The task is to find, among 13 crystals of space group C2/m, a crystal whose band gap is 0.85 eV to within 0.20 eV. Candidates are computed one by one with r2SCAN in the unnamed plane-wave code.

For each candidate the mean atomic mass is known in advance, as shown in the following table.

| candidate | mean atomic mass (u) |
|---|---|
| MgO | 20 |
| RbAg3Se2 | 95 |
| Si | 28 |
| AgO2 | 47 |
| CrBr2 | 71 |
| Te3As2 | 107 |
| InSe | 97 |
| Nb2O5 | 38 |
| Ga2O3 | 37 |
| TaSb2 | 141 |
| N | 14 |
| CuCl2 | 45 |
| V2O5 | 26 |

In earlier results for crystals of space group C2/m, candidates with a higher mean atomic mass have mostly had a smaller band gap, which points the search in a useful direction.

Our first choice is TaSb2. Its band gap is 0.00 eV.

To bring the value up, we pick Te3As2, whose mean atomic mass of 107 u is lower. This yields 0.57 eV.

From a straight line through the last two results, the target should lie at a mean atomic mass of about 90 u. Among the remaining crystals, RbAg3Se2 is closest with 95 u. Its result is 0.38 eV.

The result for RbAg3Se2 runs against the guide and away from the target, which shows that the mean atomic mass alone does not settle the matter. The search continues. To bring the value up, we pick CrBr2, whose mean atomic mass of 71 u is lower. This yields 0.93 eV.

This result is within the tolerance of the target value, so the search stops, having needed four runs.